For NiIrRu2 (P2/m), the task is to tune the pressure until the Fermi velocity is 4.075 ×10⁵ m/s, within 0.020 ×10⁵ m/s. Each setting is calculated with PBEsol in Quantum ESPRESSO. The available settings are 0, 5, 10 and 20 GPa, and any answer must come from this list.

A first run at 0 GPa yields 3.902 ×10⁵ m/s.

The first run already used the setting at the end of the range, and its value came out too low. Only settings on one side remain, so the next run used 10 GPa, which gave 4.065 ×10⁵ m/s.

That meets the target of 4.075 ×10⁵ m/s within the tolerance, which ends the search after two runs.